This search covers 11 crystals that contain selenium. The target is a volume per atom of 22.190 Å³, within 0.300 Å³, calculated with PBEsol in VASP 6.6.1 for one candidate at a time.

Known values of the mean atomic mass for the candidates are as follows.

| candidate | mean atomic mass (u) |
|---|---|
| Si2SeS3 (C2) | 39 |
| LiSbSeS (Cc) | 60 |
| Be4PbSe4S (Imm2) | 59 |
| Ge2SeS3 (R-3m) | 53 |
| SnPbSeO2 (I4mm) | 87 |
| MgAg2GeSe4 (I-4) | 79 |
| LaYSe2 (P4/mmm) | 96 |
| GeSeO (P2_13) | 56 |
| ZnSe (P4_2/mnm) | 72 |
| V4GaSe8 (F-43m) | 70 |
| MgCd4Te3Se2 (Imm2) | 101 |

Among crystals that contain selenium, a higher mean atomic mass has in earlier results mostly gone with a larger volume per atom. The search makes use of this.

The first candidate is SnPbSeO2, whose volume per atom comes out as 17.480 Å³.

The value lies below the target. The next candidate has a higher mean atomic mass: MgCd4Te3Se2, at 101 u, which gives 31.559 Å³.

From a straight line through the last two points, a mean atomic mass of about 92 u is expected to meet the target. LaYSe2 comes closest at 96 u and gives 25.295 Å³.

The search ends here without a match. On the results so far and the rule guiding the search, the sought crystal should have a mean atomic mass between 87 u and 96 u, but none of the untried candidates falls in that range. The nearest result was that of LaYSe2, at 25.295 Å³.